**A crystal with a set band gap, sought among crystals of space group C2**

Target: a band gap of 2.49 eV, within 0.20 eV, among 13 crystals of space group C2. Each candidate is calculated in turn with PBE+D3(BJ) in Quantum ESPRESSO 7.5. Prior to these calculations, all structures had been relaxed with PBE. The mean atomic mass of each candidate is already known and is listed below.

\begin{tabular}{lr}
\hline
candidate & mean atomic mass (u) \\
\hline
Si2SnO6 & 30.10 \\
Si2CO6 & 18.24 \\
SiO2 & 20.03 \\
Si3Ge3N8 & 29.59 \\
SiGe3O8 & 31.16 \\
Ge2SnO6 & 40.00 \\
Ge3Sn3N8 & 49.01 \\
Si3GeO8 & 23.74 \\
Ag6TeSCl2 & 87.78 \\
In3Au7 & 172.32 \\
In3Cu7 & 78.93 \\
In3Ag7 & 109.95 \\
Al6Sb2AsP3 & 47.77 \\
\hline
\end{tabular}

Previous results for crystals of space group C2 indicate that a higher mean atomic mass mostly comes with a smaller band gap. Candidates were chosen with this in mind. A first calculation, for SiGe3O8, gives 3.65 eV. To bring the result down, Ge3Sn3N8 is calculated next, with a higher mean atomic mass of 49.01 u. It gives 0.40 eV. From a straight line through the two latest results, a mean atomic mass of about 37.53 u is expected to meet the target. Ge2SnO6, with 40.00 u, is nearest among the remaining ones. Result: 2.55 eV. With this, a crystal matching the target of 2.49 eV is identified. The search ends here.